### Locating the strain along [001] under uniaxial stress at which Zr2CN (P4/mmm) attains a prescribed uniaxial stress

The question here is at which strain along [001] under uniaxial stress the uniaxial stress of Zr2CN (P4/mmm) reaches -16.906 GPa, within 2.000 GPa, and calculations with PBEsol in VASP 6.6.1 are used to answer it. The calculations, however, can be carried out only at the settings -3, -1.5, +1.5 and +3 %, and the answer must therefore be sought among these values.

Starting at +1.5 %, one obtains 6.962 GPa. It is known that more stretching needs more tensile stress. With the current value too high, this fixes the side on which the search must continue, and the run with -1.5 % returned -8.130 GPa. The last two runs, joined by a straight line, suggest that the target is reached at about -3.2 %. We therefore take -3 %, the nearest setting, and obtain -17.705 GPa. That is close enough to -16.906 GPa, so no further run is needed.